**Finding the share of As replaced by Sb that gives Al2Ga3As4P (Cm) the wanted shear modulus**

Using UPET with PET-OMat-S, I searched for the share of As replaced by Sb at which the shear modulus of Al2Ga3As4P (Cm) comes to 35.50 GPa, within 0.50 GPa. Calculations were possible at 0, 25, 50, 75 and 100 %, and at no other settings.

The first calculation, at 0 %, gives 40.66 GPa. The value from the first run is too high, and that run used the end setting of the range. So the only settings worth trying are on the opposite side. With 25 % the result is 37.54 GPa. Drawing a straight line through the last two results puts the target near 41 %. I ran the nearest setting, 50 %, and got 35.21 GPa. Good enough. The search ends here, after three runs in total.